Calculations with PBE in VASP 6.6.1 are used to find the biaxial strain in the (100) plane at which Ta2CN (P4/nmm) has a density of 14.04 g/cm³, within 0.03 g/cm³. The set of permitted settings is limited to 0, +1, +2 and +3 %.

At 0 %, the first run yields 14.60 g/cm³. It is known that stretching a crystal usually lowers its density. As the value so far is too high, +1 % is the appropriate next setting. It yields 14.41 g/cm³. The linear estimate from the last two runs is about +2.9 %. The run at +3 %, the closest available setting, gives 14.05 g/cm³. The result matches the target 14.04 g/cm³ within the tolerance, so no further runs are needed.